This search uses SevenNet-l3i5 in SevenNet 0.13.0 to find out at which pressure the volume per atom of KLaHfTiO6 (F-43m) comes to 12.886 Å³, within 0.040 Å³. Runs can be done only at 0, 3, 6, 9 and 12 GPa, and at no other settings.

We start at 0 GPa, which gives 13.091 Å³. The current value is too high. It is known that pressure lowers the volume per atom, so 3 GPa is the sensible next setting. It gives 12.870 Å³. This result is within tolerance, and the search is done.